## Target lattice parameter b of YTaCl8 (P2): search over share of Cl replaced by Br

Sought: the share of Cl replaced by Br at which YTaCl8 (P2) has a lattice parameter b of 7.403 Å, within 0.020 Å. Calculated with SevenNet-l3i5+D3(BJ) in SevenNet. No settings other than 0, 37.5, 50, 87.5 and 100 % are available for runs.

The first run, at 37.5 %, gives 7.696 Å. Too high. With one run the direction is unknown, so a second run is made at 50 %: 7.698 Å. The change was in the wrong direction. A run at 0 % yields 7.402 Å. The result is within the tolerance, and the search stops. Interpolation between the runs puts exactly 7.403 Å at about 0.1 %.